Question: at which biaxial strain in the (0001) plane does the minimum direct gap of SiS2 (CdI2 type) reach 1.830 eV, within 0.007 eV? I answer it with rVV10 calculations in VASP 6.6.1. The settings available to me are -1.5, 0, +1.5 and +3 %, and no others.

I start at 0 %, which gives 1.879 eV. Too high, and the direction is unknown after one run. Second run at -1.5 %: 1.918 eV. Taking the last two points as a straight line puts the target at roughly +1.9 %, so I go to +1.5 %, the nearest setting. It gives 1.826 eV. That is inside the tolerance, and I need no further runs.